# A worked search: matching a target band gap among crystals that contain scandium

Which of 13 crystals that contain scandium has a band gap of 1.122 eV, within 0.100 eV? We calculate the band gap with PBE in CP2K 2026.2, one candidate at a time. The structures used here were relaxed beforehand with PBEsol, another method. We already have the mean atomic mass for all the candidates, as listed here.

```
candidate  structure  mean atomic mass (u)
ScZrPt4        F-43m                   153
ScHfMn4        F-43m                    74
ScFeBi2O6         R3                    61
ScAgS2           R3m                    54
Y6ScGaN8        P2/m                    48
YScAlN3         Imm2                    34
ScBN2           P3m1                    21
YScAl2O6         R32                    28
CsScNb2O7     P4/mmm                    43
ScTi3N4         Cmmm                    31
YScAlN3         Amm2                    34
ScHf2AuO6       Pmm2                    69
YScAl2O6       I-42m                    28
```

Earlier results tell us something helpful about crystals that contain scandium: those with a higher mean atomic mass mostly have a smaller band gap. We let this guide the search.

1. First up is YScAl2O6 (R32), for which we obtain 4.073 eV.
2. To bring the value down toward the target, we try ScHfMn4, with a higher mean atomic mass of 74 u. The result is 0.000 eV.
3. A linear estimate from the last two results suggests a mean atomic mass of about 61 u. Among the crystals still left, ScFeBi2O6 is nearest, at 61 u. Its result is 1.116 eV.

This is within the tolerance of the target, so this crystal is the one we were looking for.